This section searches 10 crystals of three elements for a longitudinal speed of sound of 3.66 km/s, with a tolerance of 0.20 km/s. The longitudinal speed of sound of each candidate is computed in turn with UPET 0.3.1 at the PET-OMat-S level. The table lists the mean atomic mass of the candidates, which is already available.

```
candidate,mean atomic mass (u)
TaNbSi2 (P4/mmm),82.5
AlCo2Cu (P4/mmm),52.1
HfV3O8 (C2/m),38.3
Al6SbAs5 (Cm),54.9
DyZrHf2 (Pmm2),152.7
Co2PtSi6 (P-3m1),53.5
LiLaNi (P-62m),68.2
Zr2Ti3N5 (C2/m),39.6
NbCrN2 (P-6m2),43.2
Al3GaSb4 (P-43m),79.7
```

Among crystals of three elements, a higher mean atomic mass has mostly gone together with a lower longitudinal speed of sound in earlier results, and the choice was made accordingly.

The search begins with NbCrN2, which gives 8.10 km/s. Since the value is too high, the next candidate should have a higher mean atomic mass. TaNbSi2 (82.5 u) is chosen and gives 5.02 km/s. The result is too high, so a crystal with a higher mean atomic mass is chosen next: DyZrHf2, with 152.7 u. It gives 3.79 km/s. This is the crystal being searched for, and the search ends after three runs.